We search among 9 crystals that contain antimony for a crystal with a longitudinal speed of sound of 5.3 km/s, within 0.1 km/s. We calculate the longitudinal speed of sound for one candidate at a time with MACE-MPA-0 in MACE. Earlier calculations provide the mean nearest-neighbour distance of each candidate, listed in the following table.

| candidate | mean nearest-neighbour distance (Å) |
|---|---|
| WMoSbAsP2 (Pm) | 2.441 |
| AlGa2Sb2As (Cm) | 2.575 |
| Li3SbO4 (Pmn2_1) | 1.944 |
| AlGa3SbP3 (P3m1) | 2.423 |
| Ga6Sb2AsP3 (Pm) | 2.444 |
| SrIn2SbP (P6_3mc) | 2.864 |
| Gd4BiSbO4 (Pmmn) | 2.518 |
| ZnSnSb2 (I-42d) | 2.708 |
| Ca2Ag2SbAs (Pmm2) | 2.819 |

The choice of candidates follows a trend seen in earlier results for crystals that contain antimony. In these, a larger mean nearest-neighbour distance usually comes with a lower longitudinal speed of sound.

The search begins with AlGa2Sb2As, which yields 4.3 km/s. Since the result is too low, the next candidate has a smaller mean nearest-neighbour distance. WMoSbAsP2 (2.441 Å) gives 5.1 km/s. A linear estimate from the last two results places the target near a mean nearest-neighbour distance of 2.407 Å. The nearest remaining candidate, AlGa3SbP3 with 2.423 Å, yields 5.3 km/s. With this result inside the tolerance, the search identifies this crystal and concludes after three runs.